At which share of Ga replaced by Cd does the lattice parameter c of Ga2SbP (R3m) reach 20.293 Å, within 0.060 Å? Calculations with PBEsol in VASP answer this. Calculations are available only at the following settings: 0, 7.14, 12.5 and 25 %.

We begin at 25 % and obtain 21.337 Å. The first run used a setting at one end of the available range, and its value came out too high. Only the settings on one side of it therefore remain, and the next is 12.5 %, which gives 20.660 Å. Drawing a straight line through the last two results, we expect the target at about 5.7 %. The closest setting we can use is 7.14 %. It gives 20.421 Å. The step was in the right direction but too short. A run further on, at 0 %, gives 20.099 Å. No available setting reaches 20.293 Å within the tolerance. The target lies between the results for the neighbouring settings 0 % and 7.14 %, but neither result is close enough. The closer of the two is 7.14 %, with 20.421 Å. A straight line between the two results reaches the target at about 4.3 %.